The maximum zone-centre phonon frequency without LO shift of crystals of three elements and the selection of a candidate

The search covered 11 crystals of three elements, and the aim was a maximum zone-centre phonon frequency without LO shift of 231.0 cm⁻¹, within 20.0 cm⁻¹. The maximum zone-centre phonon frequency without LO shift was obtained for each candidate in turn with PET-OMat-S+D3(BJ) in UPET.

The table below lists the mean nearest-neighbour distance of the candidates, taken from earlier calculations.

| candidate | structure | mean nearest-neighbour distance (Å) |
|---|---|---|
| InB6N7 | Fmm2 | 1.481 |
| MgB2I8 | P-3m1 | 2.306 |
| Y2In3N5 | R-3m | 2.372 |
| Ga2TeSe | P-3m1 | 2.516 |
| Na3LiGe4 | Pnma | 2.743 |
| MgB2Br8 | P-3m1 | 2.078 |
| Zn4Te3S | Cm | 2.489 |
| GaInTe2 | P6_3mc | 2.700 |
| Al4As3P | R3m | 2.417 |
| CuBiCl4 | C2/m | 2.620 |
| GeSnS4 | P2/m | 2.461 |

In choosing among the candidates, use was made of earlier results for crystals of three elements: those with a larger mean nearest-neighbour distance had mostly shown a lower maximum zone-centre phonon frequency without LO shift. The search began with MgB2I8, which gave 531.9 cm⁻¹. The result exceeded the target, and a candidate with a larger mean nearest-neighbour distance was chosen, CuBiCl4 at 2.620 Å. This gave 241.8 cm⁻¹. It was thus the crystal that had been looked for, with a result matching the target of 231.0 cm⁻¹.